Search over biaxial strain in the (001) plane for a given volume per atom of Cr4BC (I422)

The question is which biaxial strain in the (001) plane brings the volume per atom of Cr4BC (I422) to 9.06 Å³, with a tolerance of 0.01 Å³. It is answered with r2SCAN calculations in VASP. Only the following settings can be computed: -0.8, 0, +0.8 and +1.6 %.

Starting at 0 %, the result is 8.99 Å³. The last result is too low. Given that stretching a crystal usually gives it more volume, the search moves to +0.8 %. This setting yields 9.07 Å³. The value falls inside the tolerance, which ends the search.